Searching crystals of space group P6_3mc for a chosen minimum direct gap

Using HSE06@PBE in GPAW, we search 10 crystals of space group P6_3mc for one with a minimum direct gap of 8.2 eV, allowing a deviation of 0.1 eV. Candidates are calculated one at a time. Before these calculations, the structures had been relaxed with another method, PBE. For every candidate, the mean atomic mass is already known. It is given in the following table.

```json
[
  {"candidate": "ZnS", "mean atomic mass (u)": 49},
  {"candidate": "MgS", "mean atomic mass (u)": 28},
  {"candidate": "NbGaC2", "mean atomic mass (u)": 47},
  {"candidate": "K6ZnTe4", "mean atomic mass (u)": 74},
  {"candidate": "Zn2SeS", "mean atomic mass (u)": 60},
  {"candidate": "H4NF", "mean atomic mass (u)": 6},
  {"candidate": "ZnSe", "mean atomic mass (u)": 72},
  {"candidate": "K6HgTe4", "mean atomic mass (u)": 86},
  {"candidate": "K6CdTe4", "mean atomic mass (u)": 78},
  {"candidate": "CdHSCl", "mean atomic mass (u)": 45}
]
```

Among crystals of space group P6_3mc, earlier results suggest that the minimum direct gap is mostly smaller when the mean atomic mass is higher. The search makes use of this trend.

The first candidate is K6ZnTe4, with a minimum direct gap of 2.3 eV. The value falls short of the target, so we go to a lower mean atomic mass. For H4NF (mean atomic mass 6 u), the result is 8.2 eV. This result meets the tolerance, so this crystal is the one we wanted.